Here 14 crystals of four elements are searched for an elastic constant C13 of 103.71 GPa, within 4.00 GPa, with one candidate at a time calculated by r2SCAN in VASP.

The table below summarises the formation energy of the candidates, known from earlier calculations.

<table>
<tr><th>candidate</th><th>structure</th><th>formation energy (eV/atom)</th></tr>
<tr><td>BaZr2PbO6</td><td>P4/mmm</td><td>-3.1814</td></tr>
<tr><td>GaHgSbTe</td><td>R3m</td><td>-0.2061</td></tr>
<tr><td>Pb3TeSeS</td><td>P3m1</td><td>-0.6071</td></tr>
<tr><td>ZrHfCN</td><td>P4/mmm</td><td>-1.6291</td></tr>
<tr><td>AlGaInSb3</td><td>P6_3mc</td><td>-0.2084</td></tr>
<tr><td>GaB2SbAs2</td><td>P3m1</td><td>0.0549</td></tr>
<tr><td>SrAlSiH</td><td>P3m1</td><td>-0.5273</td></tr>
<tr><td>AlInSbP</td><td>R3m</td><td>-0.3454</td></tr>
<tr><td>KLaTi2O6</td><td>P4/mmm</td><td>-3.3997</td></tr>
<tr><td>GaB2PN2</td><td>I-4m2</td><td>-0.3992</td></tr>
<tr><td>TaPbAsO6</td><td>P312</td><td>-2.0689</td></tr>
<tr><td>Ga2CdSiAs4</td><td>I-42m</td><td>-0.3202</td></tr>
<tr><td>ZrCdCu2Se4</td><td>I-42m</td><td>-0.7508</td></tr>
<tr><td>Al3CuAs2Te2</td><td>P-4m2</td><td>-0.5143</td></tr>
</table>

The choice is guided by earlier results for crystals of four elements: in these, a higher formation energy mostly comes with a lower elastic constant C13. The search starts with GaHgSbTe, which gives 27.49 GPa. Since the result is too low, the next candidate has a lower formation energy. This is BaZr2PbO6, at -3.1814 eV/atom, and it gives 89.34 GPa. Too low a result calls for a lower formation energy, and KLaTi2O6, with -3.3997 eV/atom, gives 126.77 GPa. No crystal was found. According to the guiding rule and the values computed so far, the wanted structure should have a formation energy between -3.3997 eV/atom and -3.1814 eV/atom, but no untried candidate has a value in that range. The closest result was the 89.34 GPa obtained for BaZr2PbO6.